The lattice parameter b of Ta3VO10 (Pm) depends on the pressure. Target: 3.73 Å, tolerance 0.01 Å. Each run is a revPBE+D3(BJ)-ATM calculation in the unnamed code. The run grid is fixed at 0, 2.5, 5 and 10 GPa. Points between these settings cannot be run.

At 2.5 GPa, the first calculation gives 3.78 Å.

It is known that pressure usually shortens the lattice parameters. The value is too high, so 5 GPa is the next setting. It gives 3.77 Å.

Right direction, too small a step. We go on to 10 GPa. Result: 3.74 Å.

That meets the target of 3.73 Å within the tolerance. No further runs are needed.